# Determination of the biaxial strain in its plane required for a target ionisation energy in ZrHfSe4 (single layer)

The aim was to identify the biaxial strain in its plane at which ZrHfSe4 (single layer) has an ionisation energy of 5.979 eV, within 0.010 eV. To this end, r2SCAN calculations were carried out with VASP. The structures used here were obtained from a preceding relaxation with PBEsol. The available settings are restricted to 0, +0.8, +1.6 and +2.4 %.

A first run at 0 % gave 5.822 eV. The first run was performed at an end of the range of settings and fell short of the target. The remaining candidates therefore lay on one side only, and the calculation was repeated with +0.8 %, giving 5.905 eV. A linear estimate from the previous two runs suggests +1.51 %. Accordingly, +1.6 % was chosen as the nearest available setting, yielding 5.984 eV. This is within the tolerance, and the search was therefore ended.